The question considered is which of 13 crystals that contain zirconium reaches a formation energy of −3.507 eV/atom, with a tolerance of 0.100 eV/atom. The formation energy is computed candidate by candidate, with r2SCAN in GPAW. The mean nearest-neighbour distance of each candidate is known from earlier calculations and is listed below.

| candidate | mean nearest-neighbour distance (Å) |
|---|---|
| ZrTiTa2Si4 (Pm) | 2.51 |
| NaLaZr2O6 (Fm-3m) | 2.23 |
| ZrTiO4 (P2_1) | 1.99 |
| ZrTiCN (R3m) | 2.21 |
| ScZr3S4 (Pm-3m) | 2.61 |
| ZrHfSiGe (Pm) | 2.62 |
| ZrHfSi2 (Pmn2_1) | 2.59 |
| ZrWSi2Ge2 (C2) | 2.57 |
| ZrHfCN (R3m) | 2.30 |
| ZrHfB2 (P4/mmm) | 2.43 |
| ZrMoSiGe (Pmmm) | 2.67 |
| SrZrTiPbO6 (Pmm2) | 2.06 |
| Zr2P2S (P-3m1) | 2.62 |

For crystals that contain zirconium, earlier results indicate that mean nearest-neighbour distance and formation energy mostly rise together. Candidates with a larger mean nearest-neighbour distance are therefore expected to have a higher formation energy.

1. The first calculation, for ZrMoSiGe, yields −0.212 eV/atom.
2. The value is above the target. Next comes a crystal with a smaller mean nearest-neighbour distance: ZrTiO4, at 1.99 Å. Its result is −3.487 eV/atom.

The search therefore ends with this crystal, having required two runs in total.